Take NbW3S8 (P-6m2). We change its strain along [0001] under uniaxial stress until the density is 7.196 g/cm³, within 0.010 g/cm³. The calculations are PBE+D3(BJ), done in GPAW 26.7.0. The catch is that runs exist for -2, -1, 0, +1 and +2 % and for nothing in between.

The search begins at 0 %, which gives 7.063 g/cm³.

The value came out too low. What we know is that stretching a crystal usually lowers its density. So -2 % is the sensible next step. It gives 7.195 g/cm³.

This meets the target 7.196 g/cm³ within the tolerance. No more runs are needed.